Crystals of four elements: search for a given effective hole mass

The question was which of 14 crystals of four elements has an effective hole mass of 0.381 mₑ, within 0.070 mₑ. We calculated the effective hole mass for one candidate at a time with PBEsol in VASP 6.6.1.

Each candidate's minimum direct gap had been calculated earlier. These values are given below.

```
candidate,minimum direct gap (eV)
Mg4ZnCdO6 (P2/m),2.530
NaPdPSe4 (I4/mcm),1.154
Zr2HfSiO8 (Pmm2),1.761
Al3B3PN5 (Cm),1.006
Ca2TaAlO6 (Fm-3m),3.536
HfSi2GeO8 (Pm),1.935
Cs2Ge2I3Br3 (Cm),0.466
Ba3Nb2SnO9 (P6_3/mmc),1.931
SrHf2PbS6 (Amm2),0.925
Y3ScIn2N6 (Pmmm),0.381
YScGa2O6 (P-3m1),2.979
AlGaCu2S4 (I-4),1.261
Al4GaBi3O12 (R3),2.607
Zr2HfSiO8 (P2/m),2.518
```

We used a trend from earlier results for crystals of four elements: those with a larger minimum direct gap mostly have a larger effective hole mass. The first candidate was Ba3Nb2SnO9, and its effective hole mass came out as 0.920 mₑ. Too high. The next candidate, NaPdPSe4, had a smaller minimum direct gap of 1.154 eV and came out at 1.040 mₑ. NaPdPSe4 did not follow the rule of thumb: its result lay further from the target. The minimum direct gap was not all that mattered, so we kept going. Since the result was too high, we chose Y3ScIn2N6, with a smaller minimum direct gap (0.381 eV). Its result was 0.259 mₑ. A straight line through the last two results put the target at a minimum direct gap of about 0.502 eV. The nearest remaining candidate was Cs2Ge2I3Br3 (0.466 eV), which gave 0.055 mₑ. The result for Cs2Ge2I3Br3 moved away from the target, against the rule of thumb, so the minimum direct gap was not all that counted. The search went on. Since the result was too low, we chose SrHf2PbS6, with a larger minimum direct gap (0.925 eV). Its result was 0.406 mₑ. It was within the tolerance, so this crystal was the one sought and the search stopped.